The task is to find which of 15 crystals of space group Pc has a shear modulus of 31 GPa, within 3 GPa. The shear modulus is calculated for one candidate at a time with PET-MAD-S 1.6 in UPET. Values of the mean nearest-neighbour distance, known from earlier calculations, are available for every candidate:

```
candidate	mean nearest-neighbour distance (Å)
CdPdP4	2.29
Mg2GeSnN4	1.94
HfWO5	1.88
ZnPdP4	2.25
CdCu2SnSe2S2	2.38
GeSeS	2.28
WPbO5	1.89
ZrWO4	2.03
ZrWSe4	2.58
Ta2PN2Cl	2.22
HfWO4	2.03
HfTiTe4	2.82
Cu3AsSe4	2.38
Mg2SiGeN4	1.84
ZnCd2HgTe2Se2	2.61
```

Earlier results for crystals of space group Pc show that those with a larger mean nearest-neighbour distance mostly have a lower shear modulus. The search uses this to choose the next candidate.

The first candidate is Cu3AsSe4, with a shear modulus of 14 GPa.

Too low. The next candidate, Ta2PN2Cl, has a smaller mean nearest-neighbour distance of 2.22 Å and gives 62 GPa.

A straight line through the last two results puts the target at a mean nearest-neighbour distance of about 2.32 Å. Of the remaining candidates, CdPdP4 comes nearest, at 2.29 Å, and gives 31 GPa.

The value meets the target 31 GPa within the tolerance, so this crystal is the result of the search.